Matching a chosen effective electron mass within crystals of space group R3m

Aim: find among 9 crystals of space group R3m one whose effective electron mass is 0.097 mₑ, within 0.010 mₑ. Candidates are run one by one with optB86b-vdW in VASP 6.6.1. Earlier calculations give the following values of band gap for the candidates.

```json
[
  {"candidate": "Ga2TeSe", "band gap (eV)": 0.382},
  {"candidate": "ZnSnSe2", "band gap (eV)": 0.563},
  {"candidate": "GaBSbAs", "band gap (eV)": 0.672},
  {"candidate": "MgScGaO4", "band gap (eV)": 3.226},
  {"candidate": "MoTeSe", "band gap (eV)": 0.688},
  {"candidate": "GeSnP2", "band gap (eV)": 0.373},
  {"candidate": "Mg2Hg3SeS4", "band gap (eV)": 0.332},
  {"candidate": "Al2TeSe", "band gap (eV)": 0.898},
  {"candidate": "ZnSnS2", "band gap (eV)": 0.925}
]
```

For crystals of space group R3m, earlier data show a larger effective electron mass mostly accompanying a larger band gap. That trend informs which candidate comes next.

We begin with MgScGaO4. Its effective electron mass is calculated as 0.426 mₑ. Too high. Moving to a smaller band gap, we try Al2TeSe (0.898 eV), which gives 0.364 mₑ. That is too high, so a crystal with a smaller band gap is next: Mg2Hg3SeS4, whose band gap is 0.332 eV. It gives 0.058 mₑ. Linear estimate from the last two results: a band gap of about 0.404 eV. The closest remaining candidate is Ga2TeSe, at 0.382 eV, which gives 0.103 mₑ. This crystal meets the target of 0.097 mₑ, so no further candidates need checking.